Finding the share of Te replaced by Se that gives CdTe (zinc blende) the wanted mean nearest-neighbour distance

Which share of Te replaced by Se gives CdTe (zinc blende) a mean nearest-neighbour distance of 2.6331 Å, within 0.0090 Å? Calculations with PET-OMAD-S in UPET settle this. Only 0, 25, 50, 75 and 100 % are available as settings for the runs.

Our first run uses 25 % and returns 2.7186 Å. The value is too high. With only one run we cannot tell the direction, so a second run at 0 % follows and gives 2.8129 Å. The linear estimate from the last two runs points to about 48 %, so we run the nearest setting, 50 %, and get 2.6921 Å.

A straight line through the last two runs reaches the target at about 74 %. The nearest available setting is 75 %, which gives 2.6643 Å. Since the last step helps but is too small, we go on to 100 % and obtain 2.6344 Å. The result falls within the tolerance, and we stop after five runs.